**A crystal with a set electron affinity, chosen from films with (010) faces**

This section searches 13 films with (010) faces for one whose electron affinity is 3.6 eV, within 0.1 eV. Each candidate is calculated in turn with PBE0@PBE in GPAW. All structures used here had first been relaxed with PBEsol.

For each candidate, the band gap is already known from earlier calculations and is given below.

```
candidate        crystal structure    film  band gap (eV)
Nb2O5(010)                    Pmmn  12.9 Å            3.8
Al2In2As3P(010)                 Cm   6.2 Å            1.6
ZrHfO4(010)                     Pc  10.1 Å            6.0
GaPN2O(010)                     Cm  13.2 Å            5.2
Zn4SeS3(010)                    Cm   7.7 Å            4.4
MgZn2CdTe4(010)                 Cm   8.8 Å            3.3
CaH2(010)                     Pnma   3.5 Å            5.3
Si2N2O(010)                 Cmc2_1   5.5 Å            4.8
SnS(010)                      Pnma  10.0 Å            1.8
YNbO4(010)                    P2/c  10.8 Å            5.9
Ta2O5(010)                    Cmmm  13.0 Å            3.5
Ga5SbAs2P2(010)                 Cm   6.0 Å            1.5
AlGa2As3(010)                 Imm2  12.1 Å            2.2
```

Since earlier results for films with (010) faces show that those with a larger band gap mostly have a smaller electron affinity, the band gap of each candidate offered a guide to where its electron affinity would lie. The first result is that of MgZn2CdTe4(010): 2.9 eV. The result lies below the target. The next candidate therefore has a smaller band gap: AlGa2As3(010), at 2.2 eV, which gives 3.6 eV. The search ends here, as this crystal is the one that was looked for.